At what share of S replaced by Se does the band gap of AgGaS2 (I-42d) reach 1.06 eV, to within 0.04 eV? This is answered with a series of rSCAN calculations in VASP. All structures were first relaxed with PBEsol and then used unchanged in the calculations. The permitted settings are fixed at 0, 25, 50, 75 and 100 %, and no other values can be requested.

A first calculation at 50 % returns 1.16 eV.
Too high. A single run cannot indicate the direction of change, so we try 75 % next, which gives 0.98 eV.
Between 50 % and 75 %, which are neighbours among the available settings, the result passes through 1.06 eV without either run landing within the tolerance. The closest result is 0.98 eV, from 75 %. Interpolating linearly gives an estimate of about 64 %.